# Uniaxial strain along z and the volume per atom of CsSnI3 (cubic perovskite)

For CsSnI3 (cubic perovskite), the uniaxial strain along z is varied until the volume per atom lies within 0.1 Å³ of 48.2 Å³. The volume per atom at each setting is calculated with PBE in the unnamed code. Runs are available only at -3, -2.4, -1.8, -1.2, -0.6 and 0 %.

The search starts at −0.6 %, where the value is 49.0 Å³. Because stretching a crystal usually gives it more volume, a value that is too high calls for a move toward −1.8 %. That run gives 48.4 Å³. The last two results, joined by a straight line, point to about −2.20 %. We run the nearest available setting, −2.4 %, and obtain 48.1 Å³. This is within the tolerance, and the search ends.